We want to find the biaxial strain in the (0001) plane at which Li2ZnAg4Pb (R-3m) attains a density of 8.38 g/cm³, to within 0.01 g/cm³. This is done with a series of calculations using PBE in CP2K. In answering it, we can draw only on calculations at -3.6, -2.4, -1.2 and 0 %, the settings at which runs are possible.

The first run, at 0 %, gives 8.25 g/cm³. The result up to this point is too low. It is known that stretching a crystal usually lowers its density, so the setting has to be shifted accordingly, and with -2.4 % the calculation gives 8.47 g/cm³.

The linear estimate based on the two most recent runs is about -1.4 %. Since -1.2 % is the nearest setting available, we calculate there and find 8.38 g/cm³. The result is close enough to the target value of 8.38 g/cm³ to fall within the tolerance, and the search is complete after three runs.